## Finding the strain along [0001] under uniaxial stress that gives AlH3 (R-3c) the wanted maximum zone-centre phonon frequency without LO shift

At which strain along [0001] under uniaxial stress does the maximum zone-centre phonon frequency without LO shift of AlH3 (R-3c) reach 2002.9 cm⁻¹, within 2.0 cm⁻¹? I answer this question with PBE calculations in VASP. I can only run the calculation at the following settings: -2, -1, 0, +1 and +2 %.

The first run, at 0 %, gives 1983.9 cm⁻¹.

Since the result lies below the target and one run says nothing about the direction, I add a run at -2 %, which gives 2003.8 cm⁻¹.

That meets the tolerance, and the search is complete.

If I interpolate between the runs, the value of exactly 2002.9 cm⁻¹ lies at about -1.91 %.